## Target volume per atom for ScNbPb2O6 (Pmm2): a scan over biaxial strain in the (010) plane

We seek the biaxial strain in the (010) plane for which the volume per atom of ScNbPb2O6 (Pmm2) equals 13.677 Å³ within 0.040 Å³. The calculations are done with PBE using the unnamed plane-wave code. Only the settings -4.5, -3, -1.5 and 0 % were available for the runs.

At 0 %, the calculation yields 14.521 Å³.
The value obtained so far is too high. Since stretching a crystal usually gives it more volume, the search moves to -1.5 %. This run gives 14.242 Å³.
Fitting a straight line to the last two runs points to about -4.5 %. We take -4.5 % as the nearest option. The result is 13.689 Å³.
The result is within the tolerance. No further runs are needed.